This entry tracks a search over strain along [001] under uniaxial stress for MoP2 (C2/m). The target is a volume per atom of 14.45 Å³ within 0.02 Å³, and each run uses PBEsol in the unnamed plane-wave code. Only -2.4, -1.2, 0, +1.2 and +2.4 % are available as settings for the runs.

Starting point 0 % yields 14.29 Å³. Because stretching a crystal usually gives it more volume, a value that is too low means stepping toward +1.2 %. Result: 14.37 Å³. From the last two runs, a linear estimate gives roughly +2.4 %. The closest setting that can be run is +2.4 %, and it yields 14.46 Å³. This meets the tolerance. Search finished.